Search over pressure for the density of La2AlRuO6 (P4/mmm)

At which pressure does the density of La2AlRuO6 (P4/mmm) reach 7.44 g/cm³, within 0.01 g/cm³? Calculations with PBEsol in VASP 6.6.1 answer this. Runs are available only at 0, 1.5, 3 and 4.5 GPa.

At 0 GPa, the first result is 7.30 g/cm³. So far the value was too low. The next setting, 3 GPa, lies on the side indicated by the fact that pressure raises the density. Its result was 7.40 g/cm³.

A linear estimate points to roughly 4.2 GPa, so the next run is at the nearest setting, 4.5 GPa. It gives 7.45 g/cm³. The target of 7.44 g/cm³ is met within the tolerance, and the search is complete.